### Finding the share of Ni replaced by Ag at which AlNi (CsCl type) reaches the wanted mean nearest-neighbour distance

The task was to find, by calculation with HSE06 in the unnamed plane-wave code, the share of Ni replaced by Ag at which AlNi (CsCl type) has a mean nearest-neighbour distance of 2.6298 Å within 0.0200 Å. Keep in mind that we can run it at 0, 25, 50, 87.5 and 100 %, and at no other setting.

The first setting tried was 87.5 %, and it gave 2.6822 Å.

That is too high, and from one run alone it isn't clear which way to go, so the second run was at 50 %. It gave 2.6253 Å.

That meets the target within the tolerance, so there was no need to go further. In all, the search used two runs.

An interpolation between the runs suggests that exactly 2.6298 Å would be reached near 53.0 %.